Question: at which biaxial strain in the (001) plane does the volume per atom of ZrHf2SiO8 (I-4m2) reach 12.216 Å³, within 0.020 Å³? The answer is obtained from r2SCAN calculations in VASP. Calculations are available only at -1.5, -0.75, 0, +0.75 and +1.5 %.

Run 1: 0 %, result 11.963 Å³. It is known that stretching a crystal usually gives it more volume. As the value so far is too low, the search continued with +0.75 %. The result was 12.084 Å³.

The straight line through the previous two results meets the target at roughly +1.57 %, so the next run is at +1.5 %, the closest setting available. It gives 12.207 Å³. The deviation from the target 12.216 Å³ is within the tolerance, so the search stops here.